We look for a density of 6.141 g/cm³, within 0.100 g/cm³, among 9 crystals that contain selenium. Each candidate gets its own r2SCAN calculation in the unnamed plane-wave code. Already known for all candidates is the mean atomic mass, listed here:

| candidate | structure | mean atomic mass (u) |
|---|---|---|
| CdSn4Se5 | I4/m | 98 |
| ZnBeSe2 | R3m | 58 |
| Li2CdSiSe4 | I-4 | 59 |
| GePb3TeSe3 | Cm | 132 |
| Pb4TeSe3 | Pm-3m | 149 |
| Ba2Fe2Se2OF2 | I4/mmm | 66 |
| InPbAsSe | R3m | 119 |
| Zn6Se5S | C2/m | 68 |
| Sn3PbSeS3 | Immm | 92 |

Earlier work on crystals that contain selenium links mean atomic mass to density. A higher mean atomic mass mostly comes with a higher density. The choice of candidates follows this.

The search begins with ZnBeSe2. The result is 4.834 g/cm³. Too low. Next comes CdSn4Se5, whose mean atomic mass is higher at 98 u. Its result is 6.126 g/cm³. The result matches the target within the tolerance. The search ends with this crystal after two runs.